The question is at which thickness of a film with (100) faces the density of states near the Fermi level of TiCu (P4/nmm) reaches 0.985 states/eV per atom, within 0.010 states/eV per atom. I answered it with calculations using PBE in Quantum ESPRESSO 7.5. As for the grid, it covers 4.7, 6.3, 7.8 and 9.4 Å and nothing in between, since no other settings could be run.

First try: 9.4 Å, which gives 0.862 states/eV per atom. With the first run at the end of the range already too low, the search could only move one way. Running 6.3 Å gave 1.100 states/eV per atom.

At 7.8 Å, between 6.3 Å and 9.4 Å, where the target must lie, the result is 0.985 states/eV per atom. That matches 0.985 states/eV per atom within tolerance, so the search is done.